Aim: to find which of 11 crystals of space group C2 has a minimum direct gap of 0.5 eV, within 0.1 eV. The minimum direct gap is calculated with r2SCAN in VASP, one candidate at a time.

The table below lists the volume per atom of each candidate, taken from earlier calculations.

\begin{tabular}{lr}
\hline
candidate & volume per atom (Å³) \\
\hline
Ta3NbN4 & 10.83 \\
MgAlInTe2S2 & 29.17 \\
Si9Ge5 & 21.02 \\
Cd4Hg2Te4SeS & 32.57 \\
Ge4PbO9 & 12.79 \\
Ga2Cu2TeS3 & 20.57 \\
Al2In4B2Sb3As5 & 25.04 \\
ScAl2In3N6 & 11.09 \\
TiWO5 & 11.23 \\
Zn2Cu4GeSnSe8 & 22.46 \\
Si11Sn & 21.13 \\
\hline
\end{tabular}

For crystals of space group C2, previous results show that the minimum direct gap is mostly smaller where the volume per atom is larger. The next candidate is chosen with this in mind.

The calculation of MgAlInTe2S2, as first candidate, yields 2.0 eV. The result exceeds the target. The next candidate therefore has a larger volume per atom: Cd4Hg2Te4SeS (32.57 Å³), which gives 0.5 eV. That identifies the crystal in question, and the search stops here.